I used PBE in VASP 6.6.1 to find which of 10 crystals of three elements reaches an electronic permittivity of 6.01. The tolerance was 0.10, and each run covered one candidate.

Here is the minimum direct gap of each candidate, taken from earlier calculations.

```
candidate          minimum direct gap (eV)
ScAlO3 (R-3)                         4.501
LiSbO3 (R-3)                         3.008
Ti2CO6 (C222)                        3.101
CsNaSe (P4/nmm)                      2.118
GaBiO3 (P6_3/mmc)                    1.783
HfSnO4 (P-4m2)                       1.886
K2NaCl3 (P-3m1)                      4.953
NbTl3Se4 (I-43m)                     2.112
CsBiF6 (R-3)                         2.924
RbLuS2 (R-3m)                        3.096
```

Earlier results tell us something about crystals of three elements. When the minimum direct gap is larger, the electronic permittivity is mostly lower. I relied on that.

I started with K2NaCl3, which gives 2.36. This falls short. CsBiF6 has a smaller minimum direct gap, 2.924 eV, so I tried it next. It gives 2.20. CsBiF6 took the result further from the target. That shows the minimum direct gap is only a rough guide. Since the result is below the target, a crystal with a smaller minimum direct gap is chosen next. This is GaBiO3, whose minimum direct gap is 1.783 eV, and its result is 5.96. That matches the target of 6.01. The search ends with this crystal, after three runs.